Task: among 10 crystals of space group P-43m, locate one whose effective hole mass lies within 0.030 mₑ of 0.835 mₑ. Each candidate gets its own r2SCAN calculation in VASP.

For each candidate, the minimum direct gap is already known from earlier calculations. The table collects these values.

| candidate | minimum direct gap (eV) |
|---|---|
| Al4As3P | 1.69 |
| VCu3Se4 | 1.35 |
| YAl3N4 | 3.72 |
| TaCu3Se4 | 0.99 |
| In4SbP3 | 0.34 |
| TaCu3S4 | 2.55 |
| Mg4Te3Se | 2.72 |
| Ga3InAs4 | 0.54 |
| Ga4As3P | 1.25 |
| NbCu3Se4 | 1.97 |

For crystals of space group P-43m, earlier results link a larger minimum direct gap to a larger effective hole mass in most cases. That guides which candidate comes next. We begin the search at In4SbP3, which yields 0.091 mₑ. The result lies below the target. Next is TaCu3S4, whose minimum direct gap is larger (2.55 eV), and it yields 0.821 mₑ. This crystal is the one the search looks for, so it stops here.